Screening films that contain titanium for a target density of states near the Fermi level

This search covers 11 films that contain titanium, and the aim is a density of states near the Fermi level of 0.433 states/eV per atom within 0.020 states/eV per atom. Candidates are calculated one by one with LDA in GPAW 26.7.0. Earlier calculations give the mean nearest-neighbour distance of each candidate, as listed below.

| candidate | crystal structure | film | mean nearest-neighbour distance (Å) |
|---|---|---|---|
| TiSi2(001) | Cmcm | 7.1 Å | 2.44 |
| TiTaGe2(010) | Amm2 | 6.0 Å | 2.58 |
| TiVSi4(001) | P2/c | 5.8 Å | 2.42 |
| TiSiGe(010) | C2/c | 8.3 Å | 2.52 |
| TiNbGa2(110) | Pmmm | 9.1 Å | 2.69 |
| Ti2W7(001) | – | 14 Å, Ti at the surface | 2.69 |
| TiWSi4(110) | F222 | 6.0 Å | 2.43 |
| ZrTiN2(110) | P4/mmm | 8.8 Å | 2.08 |
| TiN(001) | rock salt | 4.2 Å | 2.03 |
| TiMo(110) | C2/m | 6.9 Å | 2.51 |
| TiRu(110) | CsCl type | 12.8 Å | 2.57 |

In earlier results for films that contain titanium, the density of states near the Fermi level is mostly higher where the mean nearest-neighbour distance is larger. This is used to choose the next candidate. A first calculation, for TiNbGa2(110), yields a density of states near the Fermi level of 0.839 states/eV per atom. Since the result is above the target, the next candidate has a smaller mean nearest-neighbour distance. The choice is TiVSi4(001) (2.42 Å), which gives 0.647 states/eV per atom. According to a straight line through the last two points, a mean nearest-neighbour distance of about 2.12 Å should meet the target. The closest remaining choice, ZrTiN2(110) at 2.08 Å, gives 0.438 states/eV per atom. Here the search stops, since this crystal meets the target within the tolerance.